Determination of the biaxial strain in the (001) plane at which CaF2 (fluorite) attains a prescribed minimum direct gap

For CaF2 (fluorite), the biaxial strain in the (001) plane is sought at which the minimum direct gap equals 9.7 eV within a tolerance of 0.1 eV. The calculations are done with HSE06@PBE in GPAW. Prior to the calculations, each crystal structure had been relaxed with PBEsol. Calculations can be carried out only at the following settings: 0, +1.5, +3 and +4.5 %.

The first run, at +3 %, gives 9.3 eV. This is below the target. To learn which way to go, a second run is made at +4.5 %, which gives 9.0 eV. Drawing a straight line through the last two points puts the target near +1.0 %. The next run is therefore made at +1.5 %, the nearest available setting, and gives 9.5 eV. The straight line through the two most recent results meets the target at roughly +0.3 %. At 0 %, the nearest setting available, the result is 9.8 eV. The result agrees with the target of 9.7 eV within the tolerance, so the search is complete after four runs.